Picking a crystal from crystals that contain tantalum by its density

Which of these 14 crystals that contain tantalum has a density of 9.9 g/cm³, within 0.2 g/cm³? I calculated the density with PBEsol in VASP 6.6.1, one candidate at a time.

The table below lists the mean atomic mass of each candidate, which was already known.

```
candidate       structure  mean atomic mass (u)
TaNbW4               Cmme                168.20
TiTa2NbO8             P-1                 52.56
TaNb2AsO10           P4mm                 42.98
Ca2TaRuO6          P4/mmm                 45.82
TaP                 P-62m                105.96
LuTa2InO8              P2                 64.97
Ta2MoO8              Cmm2                 53.26
Na2Li2TaNb3O12         R3                 35.58
Ta3Ge5             P4/mmm                113.25
Ti4TaC5              R-3m                 43.25
Sc2TaNbFe2Ru2        P4mm                 84.70
TaVO4                Cmmm                 49.31
TaNbAl4Ni2             Cm                 62.40
TaNb7N8              P2/m                 58.96
```

For crystals that contain tantalum, earlier results point to a pattern: a higher mean atomic mass usually comes with a higher density. That is what I went by here. The search starts at Na2Li2TaNb3O12, whose density is 5.2 g/cm³. To bring the value up I chose Sc2TaNbFe2Ru2, with a higher mean atomic mass (84.70 u). It gives 9.4 g/cm³. The linear estimate from the last two points gives a mean atomic mass of about 90.55 u. Of the remaining crystals, TaP comes closest at 105.96 u, with 10.0 g/cm³. That matches the target of 9.9 g/cm³ within the tolerance, so this crystal is the one, found after three runs.